**On the choice of pressure that gives Ti2GeC (P6_3/mmc) a desired lattice parameter c**

Calculations with r2SCAN in the unnamed plane-wave code are used to determine the pressure at which Ti2GeC (P6_3/mmc) attains a lattice parameter c of 12.7818 Å, to within 0.0100 Å. Only the settings 0, 3, 6, 9 and 12 GPa are open to calculation, which means that the value in question has to be located within this fixed set.

The search opens with a run at 3 GPa, which gives 12.8388 Å. It is known that pressure usually shortens the lattice parameters. With the current value too high, this fixes the side on which the search must continue, and the run with 6 GPa returned 12.7778 Å. This meets the target 12.7818 Å within the tolerance, which concludes the search after two runs.